Screening films with (010) faces that contain selenium for a specified electron affinity

The target is an electron affinity of 4.108 eV, within 0.040 eV, among 11 films with (010) faces that contain selenium. Calculations with PBE in VASP 6.6.1 were done for one candidate at a time.

The following table shows the band gap of each candidate, which was obtained in earlier calculations.

| candidate | crystal structure | film | band gap (eV) |
|---|---|---|---|
| BiSbTe2Se(010) | Cm | 8.5 Å | 1.0 |
| Pb5SeS4(010) | C2/m | 8.6 Å | 1.4 |
| Zn5Te2SeS2(010) | Imm2 | 8.2 Å | 1.4 |
| Zn2Cd3Se3S2(010) | Cm | 6.2 Å | 1.7 |
| GaCuTeSe(010) | Cc | 4.2 Å | 1.5 |
| Pb5Se4S(010) | Immm | 6.2 Å | 1.3 |
| InSb3Te4Se2(010) | Cm | 4.2 Å | 1.4 |
| Ga2Se3(010) | Cc | 18.0 Å | 1.2 |
| Si4SeO7(010) | – | 9 Å, Se at the surface | 0.7 |
| BeCd2Se2S(010) | Imm2 | 18.4 Å | 1.2 |
| LaSeBr(010) | Pnma | 4.5 Å | 2.8 |

The choice of candidates was guided by earlier results for films with (010) faces that contain selenium, in which a larger band gap is mostly accompanied by a smaller electron affinity.

I began with Zn5Te2SeS2(010), which gives 3.752 eV. The result falls short of the target, so BiSbTe2Se(010) was chosen for its smaller band gap (1.0 eV). It gives 4.082 eV. This is close enough to 4.108 eV to meet the tolerance, so this crystal is the one that was wanted.